The aim is to identify the biaxial strain in the (001) plane for which the volume per atom of TaNbP2 (Imm2) equals 15.85 Å³ to within 0.01 Å³. This is addressed by calculations with VASP 6.6.1 at the r2SCAN level. Only the settings 0, +0.5, +1 and +1.5 % could be sampled in the runs.

The search is started at +0.5 %, which yields 15.94 Å³. The last value was found to be too high. This points to the side of 0 %, because stretching a crystal usually gives it more volume, and a value of 15.85 Å³ was obtained with that setting. Since the deviation from 15.85 Å³ is within the tolerance, this setting was accepted and the search was terminated after two runs.